Which of the 8 crystals that contain indium has an effective electron mass of 0.54 mₑ, to within 0.02 mₑ? The effective electron mass is calculated for one candidate at a time with rev-vdW-DF2 in CP2K 2026.2. All structures were first relaxed with r2SCAN and then used unchanged in the calculations. The candidates and their band gap, as found in earlier calculations, are as follows.

```
candidate             band gap (eV)
Sc3AlInN5 (R3m)                 0.9
In2Ge2O7 (Fd-3m)                1.3
Cs3RbLi2In2F12 (R3m)            5.4
ScInN2 (Pmmn)                   1.7
In2Sn2O7 (Fd-3m)                0.6
In2SiF6 (Fm-3m)                 3.8
InI (Cmcm)                      1.3
Sc2AlInN4 (Pmm2)                1.2
```

Earlier results for crystals that contain indium show that those with a larger band gap mostly have a larger effective electron mass, and this guides the choice of the next candidate.

First, Sc3AlInN5 is calculated, giving 0.47 mₑ. The result lies below the target. We therefore move to a larger band gap and try In2Ge2O7 (1.3 eV), which gives 0.19 mₑ. Unexpectedly, In2Ge2O7 moves the result away from the target, indicating that more than the band gap is at work. Further candidates are therefore calculated. As the value falls short of the target, a crystal with a larger band gap is chosen next. This is In2SiF6, at 3.8 eV, and the result is 0.53 mₑ. As this falls within the tolerance, the search ends with this crystal after three runs.